Finding the biaxial strain in the (0001) plane that gives SiC (wurtzite) a chosen band gap

At which biaxial strain in the (0001) plane does the band gap of SiC (wurtzite) come to 2.25 eV? The tolerance is 0.01 eV. To answer this, I ran PBE calculations in FLEUR. A relaxation with PBEsol was done first. The calculations here use the resulting structures. We were limited to runs at -1, -0.5, 0, +0.5 and +1 %.

The search begins at 0 %. Here the result is 2.28 eV. The result is above the target. With only one run, the direction is not yet known. A second run at -1 % gives 2.15 eV.

The results at -1 % and 0 % are on opposite sides of the target. I therefore chose -0.5 %, which lies between them. The result is 2.21 eV. The target of 2.25 eV cannot be met with the available settings. It lies between the results of the neighbours -0.5 % and 0 %. Both results are outside the tolerance. The nearest is 0 %, at 2.28 eV. The target would be reached at about -0.21 % on a straight line between them.